Which of 12 crystals of space group Cm has a longitudinal speed of sound of 3.721 km/s, within 0.100 km/s? Candidates are calculated one at a time, using SevenNet-0 in SevenNet.

The volume per atom of every candidate is known from earlier calculations. It is listed below.

```
candidate    volume per atom (Å³)
TiTaNbAl9                    16.0
Cd7Te4Se2S                   32.9
YScIn2N4                     13.1
Lu2AlGaO6                    12.1
Al3InO6                      10.9
GaIn4Sb2As3                  31.0
Mg3Zn3Cd2O8                  13.4
In2Cd3GeO8                   14.2
Mg2SiGeO6                    10.9
Zr2HfNb2N5                   11.8
MgSn4Se2S3                   25.1
CaMg2CdO4                    14.9
```

The choice is guided by earlier results for crystals of space group Cm. There, a larger volume per atom usually means a lower longitudinal speed of sound.

First up: Mg2SiGeO6, with a calculated longitudinal speed of sound of 7.152 km/s. The result exceeds the target. So the search moves to a larger volume per atom, picking GaIn4Sb2As3 (31.0 Å³). The result is 3.412 km/s. The result is too low. Next is MgSn4Se2S3, with a smaller volume per atom (25.1 Å³). It gives 3.723 km/s. This is the crystal sought. The search ends after three runs.